## Search over strain along [001] under uniaxial stress for the target density of CsSnI3 (cubic perovskite)

Runs with r2SCAN in VASP determine at which strain along [001] under uniaxial stress the density of CsSnI3 (cubic perovskite) equals 4.385 g/cm³, within 0.007 g/cm³. Only the settings -2, -1, 0, +1 and +2 % are available for runs.

At 0 %, the first calculation yields 4.315 g/cm³. The current result is too low, and stretching a crystal usually lowers its density. The next run therefore uses -2 % and yields 4.382 g/cm³. The result matches the target of 4.385 g/cm³ within the tolerance, and the search stops after two runs.